## Screening of copper-doped crystals for a set substitution energy

This search looks among 13 copper-doped crystals for a substitution energy of 0.734 eV, within 0.100 eV, calculating one candidate at a time with PBE in the unnamed plane-wave code. Values of the distance to the site's neighbours from earlier calculations are collected below for all candidates.

```
candidate	crystal structure	defect	mean distance to neighbours (Å)
Mg2Zn5O7	R3m	Cu-doped, cell of 42 atoms	2.0110
RuSb2	Pnnm	Cu-doped, cell of 24 atoms	2.7006
Co3Ni2Si10	C2/m	Cu-doped, cell of 30 atoms	2.3956
MnFe6Co	P4/mmm	Cu-doped, cell of 32 atoms	2.4891
Ni2B	I4/mcm	Cu-doped, cell of 24 atoms	2.4890
Zr2HfTiO8	Pm	Cu-doped, cell of 48 atoms	2.1715
Li2ZrTeO6	R3	Cu-doped, cell of 40 atoms	1.9810
ZnCd2HgSe4	Cm	Cu-doped, cell of 32 atoms	2.4611
Pt	fcc	Cu-doped, cell of 27 atoms	2.7664
RuSi	P2_13	Cu-doped, cell of 64 atoms	2.6908
MgZn5O6	Cm	Cu-doped, cell of 36 atoms	2.0123
ZnSb2O4	P4_2/mbc	Cu-doped, cell of 28 atoms	2.1584
NiPtSi2	Pmc2_1	Cu-doped, cell of 32 atoms	2.5797
```

Earlier results for copper-doped crystals show that those with a larger distance to the site's neighbours mostly have a lower substitution energy, and this guides the choice. The search begins with Cu-doped Ni2B, which gives 0.575 eV. Cu-doped ZnCd2HgSe4 follows, as its distance to the site's neighbours of 2.4611 Å is smaller and the last result was too low. The result is 0.679 eV. That value lies within the tolerance, and the search among crystals ends here after two runs.